### Which of the crystals that contain sulfur has the wanted volume per atom

Here's a search through 11 crystals that contain sulfur for a volume per atom of 19.34 Å³ (tolerance 0.30 Å³). Each volume per atom is an MS0 calculation in VASP, done one candidate at a time.

The mean atomic mass is already known for every candidate:

| candidate | mean atomic mass (u) |
|---|---|
| ZrS (zinc blende) | 61.6 |
| ZrS (wurtzite) | 61.6 |
| Ag3PS4 (I-42m) | 60.4 |
| Ga2TeS2 (I4_1md) | 66.2 |
| MgZn2S3 (R3m) | 41.9 |
| Li3PS4 (I-42m) | 22.5 |
| Hg4Se3S (P-43m) | 133.9 |
| ZrS (rock salt) | 61.6 |
| Zn2HgS3 (R3m) | 71.3 |
| Cu3PS4 (I-42m) | 43.7 |
| ZrS (P4/nmm) | 61.6 |

Looking at earlier results for crystals that contain sulfur, those with a higher mean atomic mass tend to have a larger volume per atom. I used that to pick candidates. Starting with Ag3PS4, the calculated volume per atom is 21.76 Å³. That's too high, so next is a crystal with a lower mean atomic mass: MgZn2S3, at 41.9 u. It gives 20.69 Å³. Since the result is above the target, I picked a crystal with a lower mean atomic mass, Li3PS4 with 22.5 u, and got 19.17 Å³. It's within the tolerance, so this is the one. Total: three runs.